## A search over biaxial strain in the (001) plane for a chosen in-plane stress of Pd2Pt2Si3Ge (Pm)

Calculations with PBE in VASP were used to determine at which biaxial strain in the (001) plane the in-plane stress of Pd2Pt2Si3Ge (Pm) came to -1.1 GPa, within 0.2 GPa. Runs were possible at -1, -0.5, +0.5 and +1 % and at no intermediate or further settings.

At +1 %, the first run gave 2.0 GPa. The value so far was too high. Since more stretching needs more tensile stress, the next run used +0.5 %, which gave 1.0 GPa. A linear estimate from the last two runs put the target at about -0.55 %, so the next run was made at the nearest available setting, -0.5 %. It gave -1.0 GPa. Since this fell within the tolerance, the search stopped after three runs.